Calculations with MACE-MPA-0, performed in MACE 0.3.16, were used to establish at which biaxial strain in the (100) plane the mean nearest-neighbour distance of Ni2CuRu2 (C2/m) came to 2.4960 Å within a tolerance of 0.0010 Å. No settings other than -2.4, -1.6, -0.8 and 0 % could be used for the runs.

The search began at 0 %, where the result was 2.5193 Å.

The current value was too high, and because stretching a crystal usually moves its atoms apart, the search turned to the side this implied. At −1.6 % the result was 2.5067 Å.

Drawing a straight line through the two most recent results gave an estimate of about −2.96 %. At −2.4 %, the nearest setting available, the value was 2.4955 Å.

As this was within the tolerance, the search stopped at that point.